In this example we had 8 crystals of three elements and wanted to find one with a formation energy of −0.2949 eV/atom, within 0.0200 eV/atom. We calculated the formation energy with PBE in Quantum ESPRESSO 7.5, one candidate at a time.

The mean nearest-neighbour distance of each candidate was already known from earlier calculations. We listed these values in the table below.

```
candidate         mean nearest-neighbour distance (Å)
VWN2 (P-3m1)                                    2.110
Ga3InAs4 (Amm2)                                 2.514
Cd4Se3S (P-43m)                                 2.625
TaNbO5 (Cmcm)                                   1.917
Mg2ZnAg3 (R-3m)                                 2.767
TaWMo (P3m1)                                    2.767
Al3InAs4 (P-43m)                                2.513
TiMoC (I-4m2)                                   2.047
```

Among crystals of three elements, a larger mean nearest-neighbour distance had mostly gone together with a higher formation energy in earlier results. This pattern helped us decide which candidate to try. As the first candidate we took Al3InAs4. The result was −0.4150 eV/atom. The last value was too low, so we looked for a larger mean nearest-neighbour distance. With 2.514 Å, Ga3InAs4 fit, and it gave −0.2999 eV/atom. The value lay within the tolerance, so this crystal was the one, and the search was complete after two runs.